### Searching crystals of three elements for a target transverse speed of sound

We sought to identify which of 11 crystals of three elements has a transverse speed of sound of 2.630 km/s, to within 0.060 km/s, by calculating the transverse speed of sound of one candidate at a time with MACE-MPA-0 in MACE. Earlier calculations provide the mean nearest-neighbour distance of each candidate. These are collected in the following table.

| candidate | structure | mean nearest-neighbour distance (Å) |
|---|---|---|
| Ge3N2O3 | Cmc2_1 | 1.884 |
| Cu3AsSe4 | P-43m | 2.425 |
| Ti2CuW2 | Cm | 2.660 |
| Sr3Cd2O5 | Immm | 2.294 |
| AlIn2Sb3 | I-4m2 | 2.777 |
| VRuGe2 | Heusler | 2.642 |
| Si4Sn3C | Pm | 2.252 |
| MnZnTe2 | C2/m | 2.880 |
| Al5CoIr | Cm | 2.533 |
| InAu2Sb | Pmmn | 2.849 |
| Hf5B4N | R-3m | 2.386 |

For crystals of three elements, previous calculations indicate that those with a larger mean nearest-neighbour distance mostly have a lower transverse speed of sound, and the next candidate was chosen on this basis.

For the first candidate, Hf5B4N, the calculation gave 2.916 km/s. To lower the value, a candidate with a larger mean nearest-neighbour distance was selected. Al5CoIr, with 2.533 Å, gave 2.617 km/s. As the value lies within the tolerance, this is the crystal sought, found after two runs.